## Density across crystals of space group Immm that contain tellurium and the search for a target value

Which of these 8 crystals of space group Immm that contain tellurium has a density of 6.41 g/cm³, within 0.06 g/cm³? To find out, I calculate the density for one candidate at a time with SevenNet-l3i5 in SevenNet 0.13.0.

The mean atomic mass of each candidate is already known and is listed below.

| candidate | mean atomic mass (u) |
|---|---|
| GaIn3Te3Se | 109.49 |
| GaSbTe3 | 114.86 |
| AlGaIn2Te3Se | 98.51 |
| ScSbTe3 | 109.90 |
| BiSbTe3 | 142.71 |
| Al3GaTe3Se | 76.55 |
| Pb3TeSe2 | 151.19 |
| Al2GaInTe3Se | 87.53 |

Among crystals of space group Immm that contain tellurium, a higher mean atomic mass has mostly gone with a higher density in earlier results. That helped decide which candidate to try.

First came ScSbTe3. Its density came out at 5.85 g/cm³.

That is too low, so the next candidate has a higher mean atomic mass: GaSbTe3, with 114.86 u. It gave 6.29 g/cm³.

Since the result is below the target, I moved to a higher mean atomic mass and took BiSbTe3 (142.71 u), which gave 7.04 g/cm³.

To answer your question: we did not find a match. The rule guiding the search, together with what we have computed, puts the mean atomic mass of the wanted crystal somewhere from 114.86 u to 142.71 u. None of the candidates we have not yet tried lies in that window. The nearest result was that of GaSbTe3, with 6.29 g/cm³.